Dependence of the strain normal to the plane of AgBi2S3Cl (P2_1/m) on biaxial strain in the (001) plane

For AgBi2S3Cl (P2_1/m), we seek the biaxial strain in the (001) plane at which the strain normal to the plane comes to 2.34 % within 0.20 %, using PBEsol calculations in GPAW. Calculations are available only at -2, -1, +1 and +2 %, so the answer must be chosen from these settings.

Starting at +1 % gives -1.14 %.
It is known that a crystal that is stretched in a plane usually gets thinner across it. The present value is too low, so the search moves to -2 % and obtains 2.33 %.
The target of 2.34 % is thereby reached within the tolerance, after two runs in total.